The goal is to find which of 9 crystals of two elements has a density of 9.0 g/cm³, within 0.4 g/cm³. The density is calculated with PET-OMat-S in UPET 0.3.1, one candidate at a time. For all candidates, the mean atomic mass is already available. The following table lists it.

```
candidate     structure  mean atomic mass (u)
LuTe            WC type                151.28
LaAl3          P6_3/mmc                 54.96
HgPt             P4/mmm                197.84
NaAu3             Fm-3m                153.47
CoMo             P4/mmm                 77.44
CaNi2       cubic Laves                 52.49
Mg3As2            P-3m1                 44.55
CoCu3              Cmme                 62.39
V2Ni       antifluorite                 53.53
```

We use a trend to guide the search. For crystals of two elements, earlier results link a higher mean atomic mass to a higher density in most cases.

1. The search begins with V2Ni. Its density is 6.1 g/cm³.
2. Since the value is too low, the search moves to a higher mean atomic mass. The next candidate is CoCu3, with 62.39 u. It gives 8.9 g/cm³.

The search ends with CoCu3. Its value of 8.9 g/cm³ meets the target.